### Screening crystals of space group P-6m2 by density

Search among 13 crystals of space group P-6m2 for a density of 6.7 g/cm³ within 0.2 g/cm³, calculating one candidate at a time with rev-vdW-DF2 in VASP. Known mean atomic mass of the candidates:

| candidate | mean atomic mass (u) |
|---|---|
| PtTeSe | 134 |
| WMoP2Cl2 | 69 |
| AlInB2N4 | 27 |
| Al3B3PN5 | 18 |
| TaNbS4 | 67 |
| WSeS | 98 |
| Al2B2SbN3 | 30 |
| NbPtSe2S2 | 85 |
| Ga3B3PN5 | 29 |
| GaB2N3 | 22 |
| HfZnGa2O6 | 48 |
| MgPbSe2 | 97 |
| GaInAsI | 97 |

For crystals of space group P-6m2, earlier results link a higher mean atomic mass mostly to a higher density, which guides the next choice. Ga3B3PN5 first: 3.5 g/cm³. The result is too low, so NbPtSe2S2 follows, its mean atomic mass higher at 85 u. Result 7.1 g/cm³. The last two results, joined by a straight line, reach the target at a mean atomic mass of approximately 79 u. The next candidate is therefore WMoP2Cl2 (69 u), giving 6.6 g/cm³. It is within tolerance, so this is the crystal sought.